## Search among crystals that contain titanium for a target electronic permittivity

Among 12 crystals that contain titanium, one with an electronic permittivity of 3.460, within 0.100, was sought. Candidates were calculated one after another with r2SCAN+D3(BJ)-ATM in the unnamed code. The crystal structures had been relaxed with r2SCAN before these calculations. Each candidate's band gap, as obtained in earlier calculations, is given in the following table.

```
candidate   structure  band gap (eV)
TiSiGeSnO8         P1          3.983
ZrTi3O8            Pm          3.375
TiSi2GeO8          C2          4.961
TiGeO4           Cmmm          1.711
Ti2SiGeO8        Immm          1.622
Ti2SiGeO8          C2          4.579
Sr2ZrTiO6        I4/m          3.108
HfTi3O8          C222          2.677
TiSiO4          F-43m          4.580
TiSiO4           Cmmm          1.494
Mg2TiGeO6        C2/m          2.683
HfTiO4         Pmc2_1          3.180
```

Among crystals that contain titanium, a larger band gap had mostly gone with a lower electronic permittivity in earlier results. The search used this as a guide, within crystals that contain titanium only.

The first candidate was TiSiGeSnO8, with a calculated electronic permittivity of 2.645.

Since the value fell short of the target, HfTiO4 was chosen for its smaller band gap of 3.180 eV. Its result was 3.438.

It matched 3.460 within the tolerance, which identified it as the crystal looked for. The search took two runs.